Tuning the mean nearest-neighbour distance of Cu2CN2 (I4/mmm) through the biaxial strain in the (100) plane

To find the biaxial strain in the (100) plane at which Cu2CN2 (I4/mmm) attains a mean nearest-neighbour distance of 1.580 Å, within 0.001 Å, we performed a series of r2SCAN calculations with VASP. Since runs are possible only at -2.25, -1.5, -0.75 and 0 %, the answer is restricted to these values.

An initial calculation at 0 % yields 1.587 Å. It is known that stretching a crystal usually moves its atoms apart. As the current result was too high, this pointed to -0.75 % as the next setting, and the run there gave 1.583 Å.

Drawing a straight line through the last two points suggests that the target is reached at roughly -1.31 %. At the nearest available setting, -1.5 %, the calculation yields 1.580 Å. This value lies within the tolerance, so the search was complete after three runs.